I look for the pressure that gives GeCl3 (R-3) an exciton binding energy of 1.238 eV, within 0.010 eV. Method: G0W0+BSE, run in VASP. All structures had been relaxed with HSE06+D3 first. I can only run the calculation at 0, 1, 2, 3 and 4 GPa.

I start at 0 GPa. It gives 1.611 eV. I started at one end of the available settings and the value was too high. Every remaining setting lies on one side. With 1 GPa the value is 1.317 eV. Right way, too small a step. I try 3 GPa, which gives 1.210 eV. The target lies between the results at 1 GPa and 3 GPa, so I try 2 GPa. It gives 1.243 eV. That is within the tolerance, so I stop here. If interpolated between runs, 1.238 eV falls at about 2.15 GPa.

I collect all runs in the table below, earliest first.

```
pressure (GPa)  binding energy of the lowest direct exciton (eV)
0                                                          1.611
1                                                          1.317
3                                                          1.210
2                                                          1.243
```